Selecting from crystals of two elements by band gap

Among 9 crystals of two elements, the aim is a band gap of 1.298 eV within 0.050 eV. Candidates are calculated one after another with PBEsol in VASP.

The table below lists the mean nearest-neighbour distance of each candidate, taken from earlier calculations.

| candidate | structure | mean nearest-neighbour distance (Å) |
|---|---|---|
| MgC2 | I4/mmm | 1.568 |
| CoSi | Pnma | 2.257 |
| PtO2 | Pnnm | 2.004 |
| P3N5 | Imm2 | 1.667 |
| MoO2 | fluorite | 2.122 |
| Ta5P6 | P6_3/mcm | 2.485 |
| In7Ag | P-6m2 | 3.204 |
| CuRu | CsCl type | 2.525 |
| GeC | R-3m | 1.778 |

Among crystals of two elements, a larger mean nearest-neighbour distance has mostly gone with a smaller band gap in earlier results, and the search uses this as a guide.

For GeC, the first candidate, the result is 0.412 eV. With the value below the target, MgC2 is tried next for its smaller mean nearest-neighbour distance of 1.568 Å. The result is 1.313 eV. Since the result falls within the tolerance of the target, this crystal is the answer and the search ends.